**Ga3InSe4 (Cm): tuning the in-plane stress through the biaxial strain in the (100) plane**

The question is this. At which biaxial strain in the (100) plane does the in-plane stress of Ga3InSe4 (Cm) reach 0.7 GPa, within 0.2 GPa? Calculations with rev-vdW-DF2 in VASP will answer it. Calculations are available only at the following settings: -1.6, -0.8, +0.8 and +1.6 %.

The first setting is +1.6 %. It gives 1.4 GPa.
The current value is too high. We recall that more stretching needs more tensile stress. This points to +0.8 % as the next setting, and the calculation gives 0.7 GPa.
That value falls within the tolerance, and the search stops here.